This section looks for the strain along [001] under uniaxial stress that gives HfCl4 (P2/c) a uniaxial stress of 0.17 GPa, within 0.03 GPa. All runs use PBE+D3(BJ) in GPAW 26.7.0. Calculations are available only at -1, -0.5, +0.5 and +1 %.

The starting point is -0.5 %. There the value is -0.17 GPa. A result that is too low calls for a change of setting. The change is chosen because more stretching needs more tensile stress. +1 % is taken next. It yields 0.33 GPa. The straight line through the last two points gives +0.52 %. The nearest possible setting is +0.5 %. There the value is 0.17 GPa. The tolerance is met. The search took three runs in total.